# Finding a given maximum zone-centre phonon frequency without LO shift within crystals that contain tungsten

One at a time, 12 crystals that contain tungsten are calculated with SevenNet-l3i5 in SevenNet until one reaches a maximum zone-centre phonon frequency without LO shift of 651.8 cm⁻¹, within 20.0 cm⁻¹. Earlier calculations provide these mean nearest-neighbour distances for the candidates:

```
candidate          mean nearest-neighbour distance (Å)
NiW2 (fluorite)                                 2.4992
HfTa2W2C5 (Imm2)                                2.2021
WMo3Si8 (Immm)                                  2.6058
TaW3Si6Ge2 (C2/m)                               2.6493
W2SiGeO8 (I-4)                                  1.8142
Pd3Rh5W (Imm2)                                  2.7036
WMo2 (Fmmm)                                     2.7403
VWCN (P3m1)                                     2.1262
HfW2GeO8 (P4/mmm)                               2.1660
W3MoSi7Ge (Cm)                                  2.6193
RuW7 (Im-3m)                                    2.7535
CrW2MoN4 (Cm)                                   2.1124
```

Within crystals that contain tungsten, earlier results indicate that the maximum zone-centre phonon frequency without LO shift is mostly lower where the mean nearest-neighbour distance is larger. This guides which candidate comes next.

The first candidate is TaW3Si6Ge2, with a maximum zone-centre phonon frequency without LO shift of 419.3 cm⁻¹.

Too low, so the search moves to a smaller mean nearest-neighbour distance and takes HfTa2W2C5 (2.2021 Å), which yields 620.8 cm⁻¹.

Drawing a straight line through the two latest points gives a mean nearest-neighbour distance near 2.1333 Å, so VWCN (2.1262 Å) is next. It gives 748.2 cm⁻¹.

The last two results, joined by a straight line, place the target at a mean nearest-neighbour distance of about 2.1836 Å. HfW2GeO8, at 2.1660 Å, is nearest and gives 651.4 cm⁻¹.

This crystal is the one sought, and the search ends.